## Tuning the band gap of MgZnSe2 (R3m) by thickness of a film with (11-20) faces

At which thickness of a film with (11-20) faces does MgZnSe2 (R3m) have a band gap of 2.268 eV, within 0.004 eV? This is determined with PBEsol calculations in Quantum ESPRESSO. The available settings are limited to 6.1, 8.2, 10.2 and 12.2 Å. No other values can be run.

A first calculation at 10.2 Å yields 2.129 eV. The first value was too low. A run at 12.2 Å, made to find the direction, gives 2.076 eV. The last step went the wrong way. The next run, on the other side at 6.1 Å, gives 2.268 eV. The search ends at 6.1 Å: 2.268 eV meets 2.268 eV, after three runs.